# Determination of the pressure that yields a prescribed linear thermal expansion coefficient at 300 K in Mg2FeH6 (Fm-3m)

A sequence of runs with PBEsol in VASP is carried out to identify the pressure at which the linear thermal expansion coefficient at 300 K of Mg2FeH6 (Fm-3m) equals 10.42 ×10⁻⁶/K within 0.50 ×10⁻⁶/K. The settings considered here are restricted to 0, 5, 10 and 20 GPa.

An initial run is made at 0 GPa and results in 17.71 ×10⁻⁶/K. The first calculation used the setting at one end of the range and gave a value above the target. The search was accordingly restricted to the remaining side, where 5 GPa yielded 13.01 ×10⁻⁶/K.

A straight line through the last two runs reaches the target at about 7.8 GPa. The nearest available setting, 10 GPa, gives 10.43 ×10⁻⁶/K. With this value, the target of 10.42 ×10⁻⁶/K is met within the tolerance, so the search was ended after three runs.